The question is which of 15 crystals that contain iron has a density of 18.1 g/cm³, within 0.4 g/cm³. We calculate the density with PBE in VASP 6.6.1, one candidate at a time. For each candidate we already know the mean atomic mass, as shown below.

| candidate | structure | mean atomic mass (u) |
|---|---|---|
| Na3FeSb | Pm-3m | 49.31 |
| In4Fe | Im-3m | 103.03 |
| FePt | P4/mmm | 125.46 |
| FeB2 | P6/mmm | 25.82 |
| Al4Fe3Co | P4/mmm | 41.80 |
| Fe2PbO | P4/nmm | 83.72 |
| FePt4 | R-3m | 167.23 |
| Al6FeCo5 | P4/mmm | 42.70 |
| FeRu2SnS4 | I-42m | 63.12 |
| Al2Fe | cubic Laves | 36.60 |
| FeBiSe3 | cubic perovskite | 100.35 |
| Fe4Ni4H | P4/mmm | 51.02 |
| FePt | P6_3/mmc | 125.46 |
| FeCo3 | P-6m2 | 58.16 |
| Fe5Pt | P3m1 | 79.05 |

We let earlier results guide the search. For crystals that contain iron, those with a higher mean atomic mass have mostly shown a higher density.

The search begins with In4Fe, with a density of 7.2 g/cm³. Too low. We therefore moved to a higher mean atomic mass and took FePt4, with 167.23 u. It yields 18.2 g/cm³. This crystal meets the target within the tolerance, so no further candidates were needed after two runs.